Among 9 crystals that contain caesium, one is sought whose Young's modulus is 35.9 GPa, within 2.0 GPa. Each candidate is calculated in turn, using PBEsol in VASP.

The following table collects known values. It lists the volume per atom of each candidate, as found in earlier calculations.

| candidate | structure | volume per atom (Å³) |
|---|---|---|
| CsRbSb2O6 | Fm-3m | 13.7 |
| Cs2Pt3S4 | Fmmm | 26.4 |
| CsScSe2 | R-3m | 28.2 |
| CsAlSe2 | Fd-3m | 38.2 |
| CsAgO | Cmcm | 29.2 |
| CsLiF2 | P4/mmm | 20.9 |
| Cs2YAgCl6 | Fm-3m | 29.5 |
| CsZnBi | P4/nmm | 34.6 |
| CsNa2 | P6_3/mmc | 53.9 |

Among crystals that contain caesium, the volume per atom and the Young's modulus mostly move in opposite directions. So a larger volume per atom points to a lower Young's modulus. This guides the next choice.

1. The search begins with Cs2Pt3S4, which gives 25.8 GPa.
2. Since this is too low, CsLiF2 is chosen next. Its volume per atom, 20.9 Å³, is smaller. It gives 36.4 GPa.

This is the crystal that was looked for. The search ends here.